### The biaxial strain in the (0001) plane at which Se (P3_221) reaches a target band gap

Using LDA+SOC in GPAW 26.7.0, we look for the biaxial strain in the (0001) plane at which the band gap of Se (P3_221) comes to 0.62 eV, with a tolerance of 0.01 eV. The calculations use crystal structures that we relax beforehand with r2SCAN+D3(BJ). The calculations are possible at -1, -0.5, 0, +0.5 and +1 % and at no other setting.

The first run, at +1 %, gives 0.81 eV. I start at one end of the range, and the result is too high. This leaves settings on one side only. With 0 %, the value becomes 0.72 eV. The last two runs suggest, by a straight line, that the target lies at about -1.11 %. We therefore run at -1 %, the closest available choice, and get 0.62 eV. This meets the target of 0.62 eV within the tolerance, and the search finishes after three runs.